The question addressed here is at which biaxial strain in the (001) plane the maximum atomic spin moment of MnN (I-4m2) comes to 1.71 μB, allowing a deviation of 0.01 μB. Calculations with PBE, run in SIESTA 5.4.2, are used to answer it. The settings available for runs are -1.5, -0.75, 0, +0.75 and +1.5 %, and each run uses exactly one of them.

The search begins at 0 %, where the result is 1.76 μB. The value is above the target. Since one run alone does not tell in which direction to go, a second one follows at +1.5 %, giving 1.86 μB.

A linear estimate from the last two runs places the target near −0.75 %, so the next run is made at the nearest available setting, −0.75 %. It yields 1.71 μB. That result lies close enough to the target of 1.71 μB, and no further runs were needed.

The runs described above are summarised in the table that follows, listed in the order in which they were run.

```
strain (%)  max. spin moment of an atom (μB)
0                                       1.76
1.5                                     1.86
−0.75                                   1.71
```